Candidates for a target volume per atom among crystals of three elements

Among 15 crystals of three elements, one with a volume per atom of 24.993 Å³, within 0.800 Å³, is sought. Calculations use PBE in VASP 6.6.1, one candidate per run.

Known mean atomic mass for all candidates:

| candidate | structure | mean atomic mass (u) |
|---|---|---|
| In4AgPt | P4/mmm | 127.04 |
| AgSbTe2 | R-3m | 121.21 |
| LaAuTe2 | R-3m | 147.77 |
| RbLuSe2 | R-3m | 104.59 |
| Ga5AsP4 | Cm | 54.74 |
| TiAl6W | C2/m | 49.20 |
| TiGeO4 | Pnc2 | 30.75 |
| Si3SnO8 | Cmmm | 27.58 |
| PdPtGe2 | Pmn2_1 | 111.69 |
| Co2SeS | P-4m2 | 57.22 |
| HfGeO4 | I4_1md | 52.52 |
| CdFe2O4 | spinel | 41.16 |
| In2NiPd | P2_1/m | 98.69 |
| Sc3GaN4 | P6_3mc | 32.58 |
| LaMg4Ni | P-62m | 49.14 |

Within crystals of three elements, earlier results link a higher mean atomic mass to a larger volume per atom in most cases. The selection relies on this. CdFe2O4 is calculated first. Its volume per atom is 12.233 Å³. Since the value falls short of the target, PdPtGe2 is chosen next for its higher mean atomic mass of 111.69 u. Result: 16.744 Å³. The last value is too low. Moving to a higher mean atomic mass, the next candidate is LaAuTe2, with 147.77 u. It gives 30.961 Å³. Joining the last two results by a straight line gives a mean atomic mass of roughly 132.62 u for the target. The closest candidate left is In4AgPt, with 127.04 u. It gives 24.570 Å³. This crystal satisfies the requirement, so no further candidates are checked. Total: four runs.